Out of 8 crystals that contain gallium we seek one whose band gap is 0.8 eV to within 0.1 eV, computing the band gap for one candidate at a time with PBE in GPAW. Before these calculations, the crystal structures had been relaxed with PBE+D3(BJ).

The following table lists the candidates with their mean atomic mass, which is known beforehand.

| candidate | structure | mean atomic mass (u) |
|---|---|---|
| Ga2In2TeSe3 | Cm | 92 |
| GaAgCl4 | C2/m | 53 |
| Ga4TeSe2S | P3m1 | 75 |
| GaInSe2 | R3m | 86 |
| Ta2GaBiSe8 | P2 | 106 |
| GaIn3Se3S | P3m1 | 85 |
| LiGaH4O4 | P2/m | 14 |
| GaS | R3m | 51 |

Earlier results for crystals that contain gallium show that those with a higher mean atomic mass mostly have a smaller band gap. This guides the choice of the next candidate. We start with GaInSe2. Its band gap comes out as 0.3 eV. The result lies below the target, which points to a lower mean atomic mass. The next candidate is Ga4TeSe2S, with 75 u, and it gives 0.4 eV. The value is too low, so the search turns to a lower mean atomic mass: GaAgCl4, at 53 u, gives 1.9 eV. The search is concluded at this step. Given the rule that guided it and the values obtained, the mean atomic mass sought lies between 53 u and 75 u. Among the candidates that have not been tried, there is none in this range. For comparison, the closest result was that of Ga4TeSe2S, at 0.4 eV, after three runs in total.